## Searching crystals of space group Cm that contain nitrogen for a wanted mean nearest-neighbour distance

Which of these 10 crystals of space group Cm that contain nitrogen has a mean nearest-neighbour distance of 1.940 Å, within 0.009 Å? The mean nearest-neighbour distance is calculated with MACE-MPA-0 in MACE, one candidate at a time. The table below gives the known mean atomic mass of each candidate.

```
candidate,mean atomic mass (u)
YSc3Si6N8O6,25.0
AlGa7As5N3,58.2
ScGaInN3,45.3
AlIn3N4,53.4
CrMoCN,43.5
YAl3N4,28.2
Zr2Nb3C2N3,52.7
AlGa3Sb2N2,63.5
TiTa5N3,110.5
Al2Ga2As3N,54.0
```

In earlier results for crystals of space group Cm that contain nitrogen, the ones with a higher mean atomic mass have mostly had a larger mean nearest-neighbour distance too. We use this to pick the next candidate.

The first candidate is AlIn3N4, with a mean nearest-neighbour distance of 2.039 Å. That is too high, so next comes a crystal with a lower mean atomic mass: CrMoCN, at 43.5 u. It gives 1.963 Å. Too high. We move to a lower mean atomic mass and try YAl3N4 (28.2 u), which gives 1.946 Å. This crystal is the one we were after, and the search ends.